Finding the biaxial strain in the (001) plane that gives CuPtSn2 (Pnnm) a chosen in-plane stress

For CuPtSn2 (Pnnm), an in-plane stress of -5.4 GPa is targeted, with a tolerance of 0.5 GPa. The biaxial strain in the (001) plane is varied, and each setting is calculated with PET-OMAD-S in UPET 0.3.1. Only the settings -3, -1.5, +1.5 and +3 % are accessible in the calculations.

The search begins at -1.5 %, which gives -2.5 GPa.

The last result was too high. The correction follows from the fact that more stretching needs more tensile stress. The next run was made at -3 %. This gave -5.3 GPa.

This value is within the tolerance. The search ends after two runs.